# Tuning the transverse strain of Sn3N4 (P6_3/m) through the strain along [0001] under uniaxial stress

Using CHGNet 0.3.0 in the chgnet package, we seek the strain along [0001] under uniaxial stress for which the transverse strain of Sn3N4 (P6_3/m) comes to -0.43 %, allowing a tolerance of 0.06 %. Runs were possible at -2, -1, +1 and +2 % and at no other settings, which limits the question to these points.

Starting at -2 %, the calculation returns 0.83 %. The value so far was too high. Because a crystal that is stretched in one direction usually shrinks across it, the next run used -1 %, which gave 0.44 %.

Following a linear estimate of about +1.2 % from the last two runs, we take the closest available setting, +1 %, which gives -0.42 %. The value is therefore acceptable, and the search concludes after three runs in total.